### ZrN (NiAs type): volume per atom controlled by biaxial strain in the (0001) plane

The aim was to find the biaxial strain in the (0001) plane for which the volume per atom of ZrN (NiAs type) equals 12.103 Å³ within 0.050 Å³. All runs used PBEsol in VASP 6.6.1. Calculations are available only at the following settings: -3, -1.5, 0, +1.5 and +3 %.

The first run, at 0 %, gives 11.801 Å³. Because stretching a crystal usually gives it more volume, a value that is too low indicates on which side the target lies. The next run was therefore made at +3 % and yielded 12.367 Å³. A straight line through the last two runs reaches the target at about +1.6 %. The nearest available setting, +1.5 %, gives 12.079 Å³. With the target of 12.103 Å³ reproduced within the tolerance, the search is complete.